# A crystal with the wanted effective hole mass among crystals that contain lutetium

Question: which of 10 crystals that contain lutetium reaches an effective hole mass of 2.70 mₑ, to within 0.07 mₑ? Candidates are run one after another with PBEsol in SIESTA 5.4.2. For the structures, we relied on a prior relaxation with PBE.

Earlier calculations have already provided the minimum direct gap for all candidates. They are:

<table>
<tr><th>candidate</th><th>structure</th><th>minimum direct gap (eV)</th></tr>
<tr><td>LuScAl2O6</td><td>R3</td><td>4.61</td></tr>
<tr><td>RbLuSO</td><td>R3m</td><td>1.89</td></tr>
<tr><td>Lu4S5O</td><td>Cm</td><td>2.15</td></tr>
<tr><td>LaLuAl2O6</td><td>I-42m</td><td>3.78</td></tr>
<tr><td>LaLu2YO6</td><td>Pm</td><td>3.41</td></tr>
<tr><td>LuTaO4</td><td>P-4m2</td><td>2.59</td></tr>
<tr><td>LuY2ClO4</td><td>P4/mmm</td><td>1.98</td></tr>
<tr><td>LuScTa2O8</td><td>P2</td><td>3.92</td></tr>
<tr><td>LaLuO3</td><td>P3m1</td><td>4.27</td></tr>
<tr><td>LuGaO3</td><td>P6_3/mmc</td><td>2.44</td></tr>
</table>

In earlier results for crystals that contain lutetium, the ones with a larger minimum direct gap have mostly had a larger effective hole mass too. We use this to pick the next candidate.

1. Starting with LaLuO3, we get 1.08 mₑ.
2. The result is below the target, so the next candidate should have a larger minimum direct gap. LuScAl2O6, with 4.61 eV, comes out at 2.68 mₑ.

So this is the crystal we were looking for.